The task: find, among 12 films with (010) faces, a crystal whose electron affinity is 6.395 eV within 0.080 eV. We run PBE in VASP, one candidate at a time. Before these calculations, the structures had been relaxed with PBEsol. Here is the band gap of each candidate, as found in earlier calculations.

| candidate | crystal structure | film | band gap (eV) |
|---|---|---|---|
| Si2Ge2F(010) | – | 13 Å, H-capped, F at the surface | 0.337 |
| Al2GaAs3(010) | Imm2 | 12.1 Å | 0.985 |
| RbHfAgTe3(010) | P2_1/m | 4.2 Å | 1.457 |
| Si3Sn(010) | Fmm2 | 4.8 Å, H-capped | 1.059 |
| B4PN3(010) | Cm | 6.8 Å | 2.054 |
| Ge2SnC3(010) | Imm2 | 20.0 Å, H-capped | 1.536 |
| AlGa2Sb2As(010) | Imm2 | 8.5 Å | 0.655 |
| ZrHfS4(010) | P2_1/m | 3.8 Å | 1.824 |
| Ge3Sn2Te3Se2(010) | Cm | 8.3 Å | 0.533 |
| ScAlInN3(010) | Imm2 | 8.9 Å | 1.611 |
| Si2CN4(010) | P2_1/m | 4.1 Å | 0.732 |
| ZrHfO4(010) | – | 7 Å, O at the surface | 3.543 |

We can use what is known for films with (010) faces. In earlier results, those with a larger band gap mostly had a smaller electron affinity, so that is how we pick.

The first calculation, for RbHfAgTe3(010), gives an electron affinity of 3.724 eV. Too low. We move to a smaller band gap and take Si2Ge2F(010), with 0.337 eV, which gives 6.394 eV. The search stops with this crystal, since it is the one we were looking for.